### Candidates for a given maximum zone-centre phonon frequency without LO shift among crystals of space group R-3m that contain sulfur

It is to be found which of 9 crystals of space group R-3m that contain sulfur reaches a maximum zone-centre phonon frequency without LO shift of 406.0 cm⁻¹ to within 6.0 cm⁻¹. For this, rVV10 calculations in the unnamed code are run on one candidate at a time.

The volume per atom of each candidate, as known from earlier calculations, is listed in the following table.

\begin{tabular}{lr}
\hline
candidate & volume per atom (Å³) \\
\hline
Sb2P2S3 & 22.2 \\
PbSb2Te2S2 & 30.0 \\
GeSb2S4 & 23.4 \\
Bi2Te2S & 32.8 \\
Sb2As2S3 & 24.3 \\
PbS2 & 24.4 \\
PbAs2Te2S2 & 27.0 \\
Hg2SeS & 23.5 \\
Bi2Sb2S3 & 28.5 \\
\hline
\end{tabular}

Earlier results for crystals of space group R-3m that contain sulfur show that those with a larger volume per atom mostly have a lower maximum zone-centre phonon frequency without LO shift. This trend is used to guide the choice of candidates.

A first calculation was made for Sb2As2S3, giving 267.6 cm⁻¹. To bring the result up, a candidate with a smaller volume per atom is needed. The next calculation is for Sb2P2S3, with a volume per atom of 22.2 Å³, and gives 408.5 cm⁻¹. With this result, the crystal sought is identified, and the search is stopped.